Searching crystals that contain barium for a target band gap

Among 16 crystals that contain barium, one with a band gap of 4.6 eV to within 0.2 eV is sought. Each candidate in turn is calculated with revPBE in GPAW. The geometries come from an earlier relaxation with PBE. Below, each candidate is listed with its mean atomic mass, which is already known.

| candidate | mean atomic mass (u) |
|---|---|
| BaFe2AsP (I4mm) | 71.0 |
| BaMgC2O6 (R-3c) | 28.2 |
| Ba2TaMnO6 (P4/mmm) | 60.7 |
| Ba2TaBiO6 (C2/m) | 76.1 |
| Ba3Mg2Hf3Sb10 (Amm2) | 123.0 |
| Ba3Ti2SnO9 (Cm) | 51.4 |
| Ba2ZrTiO6 (P4/mmm) | 51.0 |
| BaSrMg4As4 (P-3m1) | 62.2 |
| BaSrF4 (R-3m) | 50.2 |
| Ba3HfTi2O9 (Cmmm) | 55.3 |
| BaTiO3 (cubic perovskite) | 46.6 |
| Ba2TaBiS6 (Fm-3m) | 85.7 |
| BaSrMg4Bi4 (P-3m1) | 115.8 |
| Ba2ZrFeO6 (Fm-3m) | 51.8 |
| BaCaZr2O6 (Imm2) | 45.6 |
| BaSrMg4Sb4 (P-3m1) | 80.9 |

Previous results for crystals that contain barium show mean atomic mass and band gap mostly moving in opposite directions, those with a higher mean atomic mass having a smaller band gap. This guides the selection.

The calculation for the first candidate, Ba2TaMnO6, yields 0.0 eV. This is too low, so a crystal with a lower mean atomic mass comes next: BaMgC2O6, with a mean atomic mass of 28.2 u. It gives 4.6 eV. This crystal is therefore the one sought, and the search ends.